I want to find which of 12 crystals that contain vanadium has a density of states near the Fermi level of 1.81 states/eV per atom, within 0.06 states/eV per atom. I calculate the density of states near the Fermi level for one candidate at a time with PBEsol in VASP 6.6.1. The mean nearest-neighbour distance for every candidate is known from previous runs. Here they are:

```json
[
  {"candidate": "TiVSi2", "structure": "R-3m", "mean nearest-neighbour distance (Å)": 2.447},
  {"candidate": "La2VMnS6", "structure": "Fm-3m", "mean nearest-neighbour distance (Å)": 2.471},
  {"candidate": "HfV2PbO6", "structure": "Fm-3m", "mean nearest-neighbour distance (Å)": 2.049},
  {"candidate": "Zr2V3Mn", "structure": "R-3m", "mean nearest-neighbour distance (Å)": 2.610},
  {"candidate": "TaV2MoC4", "structure": "C2/m", "mean nearest-neighbour distance (Å)": 2.082},
  {"candidate": "ZrV2", "structure": "cubic Laves", "mean nearest-neighbour distance (Å)": 2.713},
  {"candidate": "VB", "structure": "Cmcm", "mean nearest-neighbour distance (Å)": 1.999},
  {"candidate": "VMoO5", "structure": "Amm2", "mean nearest-neighbour distance (Å)": 1.853},
  {"candidate": "TaVN2", "structure": "Imm2", "mean nearest-neighbour distance (Å)": 2.122},
  {"candidate": "HfTiV2Si4", "structure": "R3m", "mean nearest-neighbour distance (Å)": 2.494},
  {"candidate": "V2Ni", "structure": "antifluorite", "mean nearest-neighbour distance (Å)": 2.387},
  {"candidate": "VMnB2O6", "structure": "R-3", "mean nearest-neighbour distance (Å)": 1.512}
]
```

I go by a trend among crystals that contain vanadium: a larger mean nearest-neighbour distance usually comes with a higher density of states near the Fermi level.

For TaV2MoC4, the first candidate, the result is 0.45 states/eV per atom. To bring the value up I chose ZrV2, whose mean nearest-neighbour distance of 2.713 Å is larger. Its result is 1.86 states/eV per atom. Close enough to 1.81 states/eV per atom. This is the one.